## Locating a crystal of required elastic constant C33 among crystals that contain oxygen

Problem: from 10 crystals that contain oxygen, find a crystal with an elastic constant C33 of 102 GPa (tolerance 9 GPa). The elastic constant C33 is computed with MACE-MPA-0 in MACE 0.3.16 for one candidate at a time.

Earlier calculations have already determined the formation energy of each candidate. These values are listed here.

| candidate | structure | formation energy (eV/atom) |
|---|---|---|
| Mg4CdO5 | I4/m | −2.438 |
| ZrNbO4 | R-3m | −2.934 |
| Ba2HfNbO6 | P4/mmm | −3.204 |
| SrCaTa2O6 | P4/mmm | −2.968 |
| GaSbO4 | P3_121 | −1.566 |
| NbGaO4 | I-4m2 | −2.376 |
| LiSbO2 | R-3m | −1.404 |
| LiNbAgBiO6 | R3 | −1.630 |
| Zr2HfNbO8 | I-4 | −3.303 |
| LiAgO | R3m | −0.899 |

For crystals that contain oxygen, earlier results suggest that a higher formation energy usually comes with a lower elastic constant C33, so the choice follows that trend.

1. The search begins with NbGaO4, and the result is 194 GPa.
2. Since the value exceeds the target, we turn to a crystal with a higher formation energy, LiNbAgBiO6 (−1.630 eV/atom). Its result is 140 GPa.
3. From a linear estimate, the target corresponds to a formation energy of roughly −1.105 eV/atom. We therefore calculate LiAgO, whose formation energy of −0.899 eV/atom is nearest to this, and obtain 99 GPa.

Since this value is within the tolerance of the target, the crystal is the one sought, found after three runs.